Among 16 crystals of two elements, one with a maximum atomic spin moment of 7.026 μB within 0.080 μB is the goal. We compute the maximum atomic spin moment candidate by candidate with PBEsol in FLEUR MaX-R8.1.

For each candidate, earlier calculations already provide the density of states near the Fermi level. The following table summarises these values.

| candidate | structure | DOS within 0.2 eV of the Fermi level (states/eV per atom) |
|---|---|---|
| FeRu | Fd-3m | 1.240 |
| NbCo | WC type | 1.270 |
| NbMn | Cmmm | 1.115 |
| Co3Pd | P-6m2 | 0.980 |
| GdCu | CsCl type | 0.841 |
| CrAs | NiAs type | 0.611 |
| Co2Cu3 | R-3m | 0.880 |
| Fe3Si | Fm-3m | 0.854 |
| ZrFe2 | cubic Laves | 0.879 |
| Co3Ru4 | R-3m | 1.388 |
| Co2Cu | I4/mcm | 1.115 |
| ZrCu | CsCl type | 1.372 |
| CoNi4 | C2/m | 1.285 |
| Fe3Ni2 | C2/m | 1.156 |
| Co3As | Pm-3n | 1.520 |
| Ni3Pd | Cu3Au type | 1.599 |

Earlier results indicate that, within crystals of two elements, the maximum atomic spin moment is mostly smaller where the density of states near the Fermi level is higher. This trend guides the selection. First in line is ZrCu, with a calculated maximum atomic spin moment of 0.000 μB. Since the value is too low, the search moves to GdCu, whose density of states near the Fermi level is lower at 0.841 states/eV per atom. Its result is 7.000 μB. This crystal fits the target of 7.026 μB, and the search concludes after two runs in total.